# Volume per atom of HfN (rock salt) as a function of biaxial strain in the (001) plane

The question is which biaxial strain in the (001) plane brings the volume per atom of HfN (rock salt) to 11.7 Å³, within 0.1 Å³. It is answered with LDA in SIESTA 5.4.2. The data set covers -3, -1.5, 0, +1.5 and +3 % and no other settings.

We start at 0 %. This gives 11.1 Å³.

The last value was too low. It is known that stretching a crystal usually gives it more volume. The next run therefore uses +1.5 %, and the result is 11.4 Å³.

Drawing a straight line through the last two results puts the target near +3.0 %. The closest setting we can use is +3 %. The result is 11.7 Å³.

The target is met within the tolerance. The search ends after three runs.